The question is which of 9 crystals of three elements reaches a density of 5.35 g/cm³ within 0.20 g/cm³. Calculations with PBEsol in GPAW address one candidate at a time. The mean atomic mass of each candidate is already known:

| candidate | structure | mean atomic mass (u) |
|---|---|---|
| AlCo2W | P4/mmm | 82 |
| ScCo3C | Pm-3m | 47 |
| Zr2MoN3 | P-3m1 | 53 |
| MgZnS2 | P4/mmm | 38 |
| Si2GeSn3 | I-4m2 | 81 |
| Si2GeSn | P2_1/m | 62 |
| K3SiH7 | P4/mbm | 14 |
| Ti3V2Si3 | P6_3/mcm | 41 |
| CsMgF3 | cubic perovskite | 43 |

For crystals of three elements, earlier results indicate that mean atomic masses and densities mostly rise together. Candidates are chosen accordingly.

1. The search begins with K3SiH7, which gives 1.71 g/cm³.
2. The value is too low. ScCo3C, with a higher mean atomic mass of 47 u, comes next and gives 7.25 g/cm³.
3. A straight line through the last two results puts the target at a mean atomic mass of about 36 u. Nearest among those left: MgZnS2 (38 u), giving 3.85 g/cm³.
4. That is too low. Next comes a crystal with a higher mean atomic mass: CsMgF3, at 43 u. It gives 4.87 g/cm³.

No remaining candidate has a mean atomic mass between 43 u and 47 u, the range implied by the results so far and by the search rule. The search therefore ends without a match. Closest value: 4.87 g/cm³, for CsMgF3.